# Finding the share of S replaced by Se that gives Sb2S3 (single layer) a target lattice parameter a

The question here is at which share of S replaced by Se the lattice parameter a of Sb2S3 (single layer) reaches 3.9339 Å, within 0.0080 Å. We answer it with LDA calculations in CP2K. Calculations are possible at 0, 33.3, 50, 83.3 and 100 %, and at no other settings.

We start at 33.3 % and get 3.8457 Å. We are below the target, but one run does not give us a slope. At 83.3 %, the next run gives 3.9312 Å. Since the value is within the tolerance, the workflow stops at this point.